### Biaxial strain in the (001) plane as a means of fixing the basal-plane product of resistivity and mean free path of Ir (fcc)

Target: a basal-plane product of resistivity and mean free path of 3.78 ×10⁻¹⁶ Ω m² ± 0.01 ×10⁻¹⁶ Ω m² for Ir (fcc). Parameter varied: biaxial strain in the (001) plane. Method: optB86b-vdW, VASP 6.6.1. The available settings are limited to -3, -1.5, +1.5 and +3 %, and each run uses one of these.

First setting: -1.5 %. Result: 3.75 ×10⁻¹⁶ Ω m².

The result lies below the target. A single run cannot indicate the direction of change, so a second is made at -3 %, returning 3.78 ×10⁻¹⁶ Ω m².

The value is within the tolerance, which ends the search after two runs.